**Screening crystals of space group Cmm2 for a target maximum atomic spin moment**

Problem: which of 15 crystals of space group Cmm2 has a maximum atomic spin moment of 2.50 μB, to within 0.10 μB? We calculate the maximum atomic spin moment with PBEsol in the unnamed plane-wave code, one candidate at a time. From earlier calculations we have the following values of mean nearest-neighbour distance for the candidates.

```
candidate    mean nearest-neighbour distance (Å)
HfTi2NbO8                                 1.9773
HfTi2MoO8                                 1.9721
FeCu3Se2S2                                2.2549
Nb2VMoO8                                  1.9666
Nb2VWO8                                   1.9650
TiNb2VO8                                  1.9703
MnCu3Se2S2                                2.2348
TaNb2VO8                                  1.9959
Zn3CrAs2Cl2                               2.4269
HfTi2WO8                                  1.9621
Fe5CoNi2                                  2.4065
KEuCu5Pd5                                 2.5910
HfTi2VO8                                  1.9371
Fe4Ni7Pt5                                 2.5263
MnW                                       2.4819
```

Among crystals of space group Cmm2, a larger mean nearest-neighbour distance has so far mostly gone with a larger maximum atomic spin moment. This guides the choice of the next candidate.

For HfTi2NbO8, the first crystal we calculate, the maximum atomic spin moment is 0.22 μB. As the value falls short of the target, the next candidate is chosen with a larger mean nearest-neighbour distance. This is FeCu3Se2S2 (2.2549 Å), which yields 2.49 μB. That makes it the crystal we set out to find.